### The lattice parameter a of CdO (rock salt) as a function of share of O replaced by S: work so far

We want to find the share of O replaced by S at which the lattice parameter a of CdO (rock salt) comes to 4.706 Å, to within 0.040 Å, using PBEsol calculations in the unnamed plane-wave code. The setup allows runs at 0, 25, 50, 75 and 100 % only, and nothing in between.

A first run at 25 % yields 4.893 Å. Too high, and with one run we do not know in which direction to change the setting. The second run, at 75 %, gives 5.250 Å.

The last step went the wrong way, so the next run is at 0 %, on the other side. It gives 4.690 Å. The value is within the tolerance, and we stopped the search at this point, after three runs in total. If we interpolate between the runs, the setting for exactly 4.706 Å comes out near 2.0 %.